### Search among crystals that contain gallium for a target Young's modulus

Which of 11 crystals that contain gallium has a Young's modulus of 189.5 GPa, within 5.0 GPa? Candidates are calculated one at a time with MACE-MPA-0 in MACE. For each candidate, the formation energy has been calculated before. These values are summarised in the table that follows.

```
candidate,structure,formation energy (eV/atom)
GaCuPtAs,P3m1,-0.2792
GaInO3,R-3,-1.8354
GaIn2Sb3,I-4m2,-0.1258
Al3Ga2In6BSb12,P1,-0.0444
AlGaIn2Sb4,P3m1,-0.1309
Al3GaO6,R3,-2.8720
AlGa2As2N,Imm2,-0.3859
ScTaGa2Pt2,Pmc2_1,-0.7630
Ga7InAs8,Pm,-0.3300
LaGa2FePt,I-4m2,-0.5989
AlGa2As2N,Pm,-0.3061
```

Among crystals that contain gallium, a higher formation energy mostly goes with a lower Young's modulus. This is known from earlier results. We use it to choose the next candidate.

Candidate 1 is GaCuPtAs. Its Young's modulus is 60.3 GPa.

The result is below the target. A lower formation energy is chosen next: GaInO3, with -1.8354 eV/atom, which gives 188.7 GPa.

The result agrees with the target of 189.5 GPa within the tolerance. This crystal is the one looked for.